Calculations with rVV10 in the unnamed code were used to find the biaxial strain in the (0001) plane giving Zr3SeS5 (R3) a strain normal to the plane of -0.251 %, within 0.050 %. Only the settings -1, -0.5, +0.5 and +1 % were available for the runs.

The first run, at +1 %, gave -0.535 %. The value so far was too low. Since a crystal that is stretched in a plane usually gets thinner across it, the next run used -0.5 %, which gave 0.247 %. A straight line through the last two runs reached the target at about +0.46 %. The nearest setting available, +0.5 %, gave -0.266 %. That met the target of -0.251 % within the tolerance, so the search stopped.